# Which share of Ir replaced by Ni brings Ir (fcc) to the set Debye temperature

For Ir (fcc), the share of Ir replaced by Ni is varied until the Debye temperature is 323.5 K within 4.0 K. Each run is a SevenNet-l3i5 calculation in SevenNet. The settings open to us are limited to 0, 25, 50, 75 and 100 %.

The first run, at 25 %, gives 335.2 K.

That is too high, and one run does not show which way to go, so a second run is made at 75 %. It gives 398.0 K.

The last change moved away from the target, so 0 %, on the other side, is next and gives 324.0 K.

This is within the tolerance, so the search ends.